The task is to find a crystal with a Fermi velocity of 5.90 ×10⁵ m/s, within 0.20 ×10⁵ m/s, among 12 crystals of space group R-3m that contain carbon. Each candidate is calculated separately with PBE in GPAW. A separate relaxation with PBEsol supplied the crystal structures.

We know the mean atomic mass of all candidates beforehand. It is given in the table.

| candidate | mean atomic mass (u) |
|---|---|
| TaCrC2 | 64.24 |
| Tl2CS | 113.21 |
| TiCrC2 | 30.97 |
| Ti2SiC | 33.96 |
| LuNbC2 | 72.97 |
| Nb2SiC | 56.48 |
| TaSiC2 | 58.26 |
| TiSnC2 | 47.65 |
| TaMoC2 | 75.23 |
| Zr2SiC | 55.64 |
| V2SiC | 35.49 |
| TaNbC2 | 74.47 |

Among crystals of space group R-3m that contain carbon, a higher mean atomic mass has mostly gone with a higher Fermi velocity in earlier results. The search uses this to choose among the candidates.

The first candidate is TaCrC2. Its Fermi velocity comes out as 3.78 ×10⁵ m/s.

The result falls short of the target. We therefore turn to Tl2CS, whose mean atomic mass of 113.21 u is higher. Its value is 6.12 ×10⁵ m/s.

Too high a result points to a crystal with a lower mean atomic mass. The choice is TaMoC2, with 75.23 u. It yields 5.79 ×10⁵ m/s.

The result falls within the tolerance around the target. This crystal is therefore the one looked for, found after three runs.